The volume per atom of ScCu2 (I4/mmm) should come to 14.30 Å³, give or take 0.06 Å³. We vary the pressure and compute the volume per atom with PBEsol in Quantum ESPRESSO 7.5. The search is limited to 0, 2.5, 5 and 10 GPa. Runs at other settings are not possible.

The first run, at 0 GPa, gives 14.47 Å³. Because pressure lowers the volume per atom, a result that is too high calls for a move toward 2.5 GPa. That run gives 14.19 Å³. We found no setting within the tolerance. The target of 14.30 Å³ lies between the values for 0 GPa and 2.5 GPa. Of these, 2.5 GPa is closer, at 14.19 Å³. Interpolating between the two gives roughly 1.5 GPa.